The biaxial strain in the (0001) plane at which B (R-3m) attains a specified volume per atom

The aim is to find the biaxial strain in the (0001) plane at which B (R-3m) attains a volume per atom of 6.972 Å³ (tolerance 0.020 Å³). Calculations with PET-OMat-S in UPET are used to answer this. Only the settings -3, -2, -1 and 0 % are accessible to the calculations.

Starting at 0 %, the value obtained is 7.228 Å³.

At this stage the result is too high. It is known that stretching a crystal usually gives it more volume. The search therefore moves to −1 %, where the value is 7.095 Å³.

A straight line through the last two runs reaches the target at about −1.9 %. The nearest available setting, −2 %, gives 6.966 Å³.

This meets the target within the tolerance. The search concludes after three runs.

The complete record of runs, in the order in which they were made, is as follows.

```
strain (%),volume per atom (Å³)
0,7.228
-1,7.095
-2,6.966
```